Target: an electron affinity of 3.96 eV, within 0.03 eV, among 13 films that contain antimony. Candidates are calculated one at a time with PBE+D3 in GPAW 26.7.0. All crystal structures come from a prior relaxation with PBEsol. Previously calculated band gaps of the candidates are as follows.

```
candidate          crystal structure                    film  band gap (eV)
Ca2SbCl(11-20)                  P3m1                   9.2 Å          1.310
ZnSnSbP(110)                       –   9 Å, P at the surface          0.325
AlGa2SbAs2(11-20)               P3m1                   8.3 Å          0.854
AlGa2SbP2(11-20)                P3m1                   8.0 Å          0.933
GaAlSb2(11-20)                   R3m                   4.3 Å          1.195
AlGaInSb3(010)                    Cm                  13.3 Å          0.700
GaInSbAs(11-20)                 P3m1                   4.3 Å          1.424
GaBSb2(11-20)                   P3m1                   7.9 Å          0.444
ZnSnSbAs(110)                      –  9 Å, As at the surface          0.307
AlInSbAs(11-20)                  R3m                   8.7 Å          0.980
In2SbP(11-20)                    R3m                   8.8 Å          0.949
BiSb3(11-20)                     R3m                   6.6 Å          0.243
Ga3InSbAs3(010)                   Cm                  10.4 Å          0.688
```

The choice relies on earlier results for films that contain antimony: where the band gap is larger, the electron affinity is mostly smaller. Candidate 1, GaInSbAs(11-20): electron affinity 3.76 eV. The value is too low. GaAlSb2(11-20), with a smaller band gap of 1.195 eV, comes next and gives 3.76 eV. That is too low. Next comes a crystal with a smaller band gap: AlInSbAs(11-20), at 0.980 eV. It gives 3.80 eV. Below target. AlGa2SbAs2(11-20), whose band gap is smaller at 0.854 eV, gives 4.04 eV. From a straight line through the last two points, the target corresponds to a band gap of about 0.896 eV. AlGa2SbP2(11-20), at 0.933 eV, comes nearest among those left and yields 3.97 eV. This crystal satisfies the search for 3.96 eV. Total: five runs.